The question is at which pressure the change in volume per atom of AgCl (rock salt) reaches -7.3 %, within 0.4 %. Calculations with PET-MAD-S 1.6 in UPET are used to answer it. Only the settings 2, 4, 6 and 8 GPa were available for the calculations.

At 2 GPa, the result was -4.0 %.

Because the first run was made at the extreme setting and its result was too high, the search can proceed in one direction only. The run at 4 GPa followed and gave -7.3 %. This result falls within the accepted tolerance around the target of -7.3 %. No further setting was tested.